Which of 16 crystals that contain mercury has a transverse speed of sound of 2.103 km/s, within 0.040 km/s? To answer this, the transverse speed of sound is computed for each candidate in turn, with PET-OMat-S in UPET. Earlier calculations give the following values of mean nearest-neighbour distance for the candidates.

| candidate | mean nearest-neighbour distance (Å) |
|---|---|
| ZnCdHg4S6 (Cm) | 2.491 |
| Hg5Te3Se2 (Imm2) | 2.765 |
| Zn2Hg3Se2S3 (Cm) | 2.456 |
| HgSn2Se3 (P-3m1) | 2.858 |
| CdHgS2 (P-4m2) | 2.577 |
| HgPbTe2 (P4/mmm) | 3.188 |
| ZnCd2Hg2Se5 (Imm2) | 2.639 |
| HgS (zinc blende) | 2.597 |
| HgPdPb4 (I422) | 3.077 |
| Zn2CdHgS4 (P3m1) | 2.430 |
| HgCdTe2 (P-4m2) | 2.875 |
| Mg3HgSe2S2 (Cmm2) | 2.526 |
| Mg3HgGe2Se8 (C2) | 2.474 |
| HgP2 (P4_32_12) | 2.303 |
| CuAgHgGeSe4 (Ama2) | 2.473 |
| Mg5HgTe5S (Cm) | 2.713 |

The choice was guided by a trend found in earlier results for crystals that contain mercury: where the mean nearest-neighbour distance is larger, the transverse speed of sound is mostly lower. The first calculation, for HgSn2Se3, yields a transverse speed of sound of 0.924 km/s. The result lies below the target, so Zn2CdHgS4, whose mean nearest-neighbour distance is smaller at 2.430 Å, is calculated next. It yields 2.099 km/s. Its value lies within the tolerance, and it is thus the crystal sought.